The task is to tune the biaxial strain in the (110) plane for LiAlSi (half-Heusler) until its maximum zone-centre phonon frequency without LO shift is 377.39 cm⁻¹, give or take 1.00 cm⁻¹. Each run is an LDA calculation in SIESTA 5.4.2. Runs are possible only at -2, -1, 0, +1 and +2 %.

The first run is at -2 %. It gives 413.19 cm⁻¹. The first run used the setting at one end of the range, and its value came out too high. Only settings on one side remain, so -1 % is next. It gives 397.86 cm⁻¹. Draw a straight line through the last two points. It hits the target near +0.3 %. The next run is at 0 % and gives 383.16 cm⁻¹. The last step went the right way, but not far enough. So we go further, to +1 %. This gives 380.17 cm⁻¹. The last two runs define a straight line. It meets the target at roughly +1.9 %. At +2 %, the nearest setting, we get 377.16 cm⁻¹. That is close enough to 377.39 cm⁻¹. We stop here.

Table of runs, in the order made:

```
strain (%),"max. phonon at Γ, no LO shift (cm⁻¹)"
-2,413.19
-1,397.86
0,383.16
1,380.17
2,377.16
```